## Finding the share of In replaced by Ga that gives Y3AlIn4N8 (C222) the density we want

The question was at which share of In replaced by Ga the density of Y3AlIn4N8 (C222) reaches 6.75 g/cm³, within 0.04 g/cm³. I answered it with SevenNet-l3i5+D3(BJ) calculations in SevenNet. Keep in mind that the calculations can only be done at 0, 25, 50, 75 and 100 %.

I started at 100 %, which gave 6.18 g/cm³.
After the first result came back too low at an end of the range, the search could only go one way. 75 % was next in line and returned 6.41 g/cm³.
Since the last step moved toward the target without reaching it, I continued to 25 % and got 6.74 g/cm³.
This lands close enough to the target of 6.75 g/cm³, and the search ended after three runs.